Screening of crystals that contain titanium with respect to quasiparticle mass enhancement

The aim was to find which of 15 crystals that contain titanium has a quasiparticle mass enhancement of 1.490 to within 0.010. Candidates were calculated one after another with w2dynamics 1.1.5 on the bands of Quantum ESPRESSO 7.5 at the PBEsol+DMFT level. Prior to these calculations, all structures were relaxed at the r2SCAN level. The DMFT results are for the paramagnetic state at 600 K.

Earlier calculations provide the maximum lasting d-shell moment for every candidate. These values are given below.

<table>
<tr><th>candidate</th><th>structure</th><th>max. lasting moment of a d shell (μB)</th></tr>
<tr><td>NaTi2O4</td><td>spinel</td><td>0.214</td></tr>
<tr><td>Ti2O3</td><td>R-3c</td><td>0.165</td></tr>
<tr><td>TiTaSi</td><td>P4/nmm</td><td>0.131</td></tr>
<tr><td>ZrTiN2</td><td>P4/mmm</td><td>0.145</td></tr>
<tr><td>Ti2AlO5</td><td>Cmcm</td><td>0.222</td></tr>
<tr><td>TiNbSi2Ge2</td><td>F222</td><td>0.083</td></tr>
<tr><td>Ti3AlN2</td><td>P6_3/mmc</td><td>0.138</td></tr>
<tr><td>ScTi</td><td>Pmma</td><td>0.273</td></tr>
<tr><td>SrTiNiAs2</td><td>I-4m2</td><td>0.090</td></tr>
<tr><td>Ti6NO2</td><td>P-31m</td><td>0.129</td></tr>
<tr><td>Ti2Cu</td><td>I4/mmm</td><td>0.096</td></tr>
<tr><td>TiZn</td><td>CsCl type</td><td>0.197</td></tr>
<tr><td>TiB2</td><td>I4_1/amd</td><td>0.035</td></tr>
<tr><td>TiRu</td><td>CsCl type</td><td>0.024</td></tr>
<tr><td>Ti2TaW5</td><td>I4/mmm</td><td>0.128</td></tr>
</table>

For crystals that contain titanium, earlier results indicate that the quasiparticle mass enhancement is mostly larger when the maximum lasting d-shell moment is larger. This relation was applied in selecting the candidates.

A value of 1.218 was obtained for the first candidate, Ti6NO2. A crystal with a larger maximum lasting d-shell moment was required, since the result was too low. For Ti2AlO5, with 0.222 μB, the calculation yielded 1.484. Since this result lies within the tolerance, the search was concluded with this crystal.